Crystals of three elements: selection by elastic constant C44

Among 16 crystals of three elements, a crystal with an elastic constant C44 of 112.70 GPa ± 6.00 GPa is sought. Candidates are calculated one by one with PBEsol in the unnamed code. Values of the volume per atom from earlier calculations are given for each candidate in the table below.

| candidate | structure | volume per atom (Å³) |
|---|---|---|
| BaZn2Ni | R3m | 21.74 |
| NbAl5Ni4 | P4/mmm | 12.62 |
| Lu2GeTe | I-42d | 34.51 |
| Al4GaN5 | R-3m | 8.50 |
| GaAlSb2 | I-42d | 28.86 |
| TiAl2Co | P4/mmm | 13.48 |
| TaNbN | P3m1 | 13.32 |
| TiBiO3 | cubic perovskite | 12.05 |
| NiCu2Ru | I4/mmm | 11.78 |
| NbPdSi | P-62m | 14.86 |
| ZrSiC2 | P6_3mc | 13.18 |
| InCu2Sn | P-6m2 | 18.11 |
| Ta2PtW | P4/mmm | 16.42 |
| Sc3AlN4 | R-3m | 10.44 |
| NbInS4 | I-4 | 26.31 |
| Zr3Si3N8 | P-6 | 13.50 |

For crystals of three elements, earlier results indicate that the elastic constant C44 is mostly lower when the volume per atom is larger. This is used to select candidates.

First, Lu2GeTe is calculated, giving 2.57 GPa.

The value is below the target. The next candidate, BaZn2Ni, has a smaller volume per atom (21.74 Å³) and gives 6.77 GPa.

The result is too low. Al4GaN5, with a smaller volume per atom of 8.50 Å³, follows and gives 176.98 GPa.

A straight line through the previous two results gives a volume per atom of about 13.50 Å³ for the target. Next is Zr3Si3N8 (13.50 Å³), the nearest remaining, with 21.45 GPa.

From the last two results, a linear estimate places the target at a volume per atom of about 10.57 Å³. The candidate nearest to this is Sc3AlN4, with a volume per atom of 10.44 Å³. It gives 149.50 GPa.

Linear estimate from the last two points: target at a volume per atom of about 11.32 Å³. Closest remaining candidate: NiCu2Ru, at 11.78 Å³. Result: 116.62 GPa.

This is within the tolerance of the target, so this crystal is the one sought.